## Searching crystals that contain zirconium for a given band gap

Task: search 10 crystals that contain zirconium for a band gap of 1.673 eV within 0.200 eV, running G0W0@PBE in ABINIT for one candidate at a time. Before these calculations, the crystal structures were relaxed with PBEsol.

The table below lists the mean atomic mass of each candidate, known in advance.

| candidate | mean atomic mass (u) |
|---|---|
| ZrO2 (P4_2/mnm) | 41.1 |
| ZrGeO4 (Cmmm) | 38.0 |
| ZrPCl (P-4m2) | 52.5 |
| ZrCoBi (half-Heusler) | 119.7 |
| CaZrO3 (cubic perovskite) | 35.9 |
| ZrHfS4 (Cmmm) | 66.3 |
| ZrSe2 (P4_2/nmc) | 83.1 |
| BaZrO3 (cubic perovskite) | 55.3 |
| ZrO2 (P4_2/nmc) | 41.1 |
| CaZrO3 (P4mm) | 35.9 |

Use the trend found earlier for crystals that contain zirconium: a higher mean atomic mass mostly means a smaller band gap.

The first candidate is ZrSe2, with a band gap of 0.873 eV. Since the value is too low, ZrHfS4 follows, its mean atomic mass being lower at 66.3 u. It yields 1.052 eV. To bring the value up, we choose a lower mean atomic mass. BaZrO3 has 55.3 u and gives 4.614 eV. After three runs, the search for 1.673 eV stops without a match. The results and the search rule require a mean atomic mass between 55.3 u and 66.3 u, and none of the remaining candidates lies in that interval. The nearest value found was 1.052 eV, for ZrHfS4.